Identification of a crystal with a given estimated Vickers hardness among crystals of space group P3m1 that contain nitrogen

Calculations with PBEsol in the unnamed code are made, one candidate after another, to find which of 12 crystals of space group P3m1 that contain nitrogen reaches an estimated Vickers hardness of 5.80 GPa within 0.40 GPa. The table below gives, for each candidate, the volume per atom obtained in earlier calculations.

```
candidate	volume per atom (Å³)
Al3GaP2N2	15.2
Al3AsPN	17.5
AlIn3P3N	21.5
Al3GaIn2N6	12.2
In6AsPN4	18.7
Ga2InAsN2	16.2
Ga6AsPN4	14.3
AlGaIn4N6	13.9
Ga3InN4	12.4
B3AsPN	10.4
Ga3AsPN	17.9
AlGa5N6	11.2
```

The choice follows a trend seen in earlier results for crystals of space group P3m1 that contain nitrogen, in which a larger volume per atom mostly goes with a lower estimated Vickers hardness.

The search begins with AlGaIn4N6. Its estimated Vickers hardness is calculated to be 9.52 GPa. The value lies above the target. The search therefore turns to Ga2InAsN2, whose volume per atom of 16.2 Å³ is larger, and obtains 6.86 GPa. A straight line through the preceding two results points to a volume per atom of about 17.1 Å³. The candidate nearest this value is Al3AsPN (17.5 Å³), for which 5.89 GPa is obtained. This crystal therefore meets the requirement, and the search ends.